Calculations with PBEsol, run in the unnamed code, are used to find the strain along [100] under uniaxial stress that brings the mean nearest-neighbour distance of SrTiO3 (I4/mcm) to 2.0840 Å, allowing 0.0006 Å either way. The calculations can only be run at a fixed set of settings, however: -1, 0, +1 and +2 %.

Starting at -1 %, we obtain 2.0782 Å. Because stretching a crystal usually moves its atoms apart, a value that is too low points towards 0 %. Running that setting yields 2.0843 Å. That lies within the tolerance, and no further runs are needed. Between the runs, an interpolation puts exactly 2.0840 Å at about -0.05 %.